## Strain along [111] under uniaxial stress needed for a chosen minimum direct gap in Be2C (antifluorite)

Question: at which strain along [111] under uniaxial stress does the minimum direct gap of Be2C (antifluorite) come to 4.51 eV, within 0.01 eV? I answer it with r2SCAN calculations in the unnamed code. I can only run the calculation at -2.25, -1.5, -0.75 and 0 %.

I start at -2.25 %. It gives 4.44 eV.

Since the first run sat at an extreme setting and gave too low a value, only one direction is left to search. The next run used -0.75 %. It gave 4.58 eV.

From a straight line through the last two runs: about -1.50 %. Next run at -1.5 %, the closest I can use. Result: 4.51 eV.

That meets the target of 4.51 eV, and I end the search.